Using PBEsol in VASP, the mean nearest-neighbour distance is calculated for one candidate after another, in order to find which of 8 crystals of space group Imm2 that contain silicon reaches 2.31 Å within 0.02 Å. The following table gives the mean atomic mass of all candidates, as known beforehand.

```
candidate    mean atomic mass (u)
Si3Ge2C                      40.3
BaSi6N8                      27.9
Si7Ge4C3                     37.4
Ni8SiGe3                     59.6
Si2GeSnSe8                   73.3
Si2GeSnS8                    42.0
Si2GeSnO8                    31.3
Co3PdRuSi10                  44.3
```

Earlier results for crystals of space group Imm2 that contain silicon show that those with a higher mean atomic mass mostly have a larger mean nearest-neighbour distance. This guides the choice of candidates. The first crystal calculated is Si3Ge2C, with a result of 2.07 Å. The result lies below the target. The next choice is therefore Co3PdRuSi10, whose mean atomic mass of 44.3 u is higher. Its result is 2.31 Å. This lies within the tolerance, and the crystal is accordingly the one sought.